The question is which biaxial strain in the (0001) plane gives GaSe (P6_3/mmc) a band gap of 1.01 eV, to within 0.02 eV, and it is answered by PBE+D3(BJ) calculations in VASP 6.6.1. Calculations are available only at -2.25, -1.5, -0.75 and 0 %, so the answer has to be chosen from among these settings.

The search opens with a run at 0 %, which gives 0.84 eV. We started at one end of the available settings, and the value there is too low. Only the settings on the opposite side can help, so the next run uses -1.5 % and yields 1.14 eV.

Drawing a straight line through the last two results, we expect the target near -0.85 %. We therefore run at -0.75 %, the closest available setting, and obtain 1.02 eV. Since this lies within the tolerance of the target value, we stop here, having made three runs in total.